**Tuning the uniaxial stress of Al2GaIn3Sb6 (Cm) through the strain along [100] under uniaxial stress**

In this exercise we ask at which strain along [100] under uniaxial stress the uniaxial stress of Al2GaIn3Sb6 (Cm) reaches 0.89 GPa, within 0.20 GPa. We answer the question with PBEsol calculations in VASP. Only -2.4, -1.2, +1.2 and +2.4 % are available as settings for the runs, and any answer must be chosen from among them.

The first calculation, at -1.2 %, yields -0.90 GPa.

Our current result is too low, and we know that more stretching needs more tensile stress. This tells us which side of the range to search, and the next run, with +1.2 %, gives 0.86 GPa.

This meets the target of 0.89 GPa within the tolerance, and the search is complete.